The aim is the biaxial strain in the (001) plane that brings the band gap of Mg3ZnSeS3 (Pmm2) to 3.616 eV, within 0.004 eV. Calculations with HSE06@PBE in GPAW 26.7.0 answer this. The structures had been relaxed with PBEsol before these calculations. Calculations are available only at -3, -2, -1 and 0 %.

The first run, at 0 %, gives 3.638 eV. The first run used an extreme setting and gave a value above the target, so only settings on one side remain. The next is -1 %, which gives 3.614 eV. This is within tolerance of the target, and the search ends.